**Screening crystals that contain gallium for a target shear modulus**

Problem: find a crystal among 10 crystals that contain gallium with a shear modulus of 91.5 GPa, within 2.0 GPa. Method: calculate the shear modulus with PBEsol in VASP 6.6.1, candidate by candidate. We begin from earlier calculations, which give the following mean nearest-neighbour distance for the candidates.

```
candidate   structure  mean nearest-neighbour distance (Å)
AlGa2InSb4         Pm                               2.6721
GaIn3P4          Amm2                               2.4526
YGa2N3           Immm                               2.1236
AlGaInN3         P2_1                               1.9445
Ga2In2Sb3P       Amm2                               2.5829
Al2GaAs3        I-4m2                               2.4576
Ga3AlAs4        P-43m                               2.4539
SrGa2          P6/mmm                               2.7916
Sc2GaInSe6         R3                               2.6182
GaAuAsP          Pmm2                               2.3700
```

For crystals that contain gallium, earlier results show that mean nearest-neighbour distance and shear modulus mostly move in opposite directions: a larger mean nearest-neighbour distance usually means a lower shear modulus. The choice follows from this.

The first candidate is Ga2In2Sb3P, with a shear modulus of 25.0 GPa. The result is below the target. We therefore turn to a crystal with a smaller mean nearest-neighbour distance, namely AlGaInN3 (1.9445 Å), and obtain 90.3 GPa. With 90.3 GPa, AlGaInN3 meets the target. In all, two runs were needed.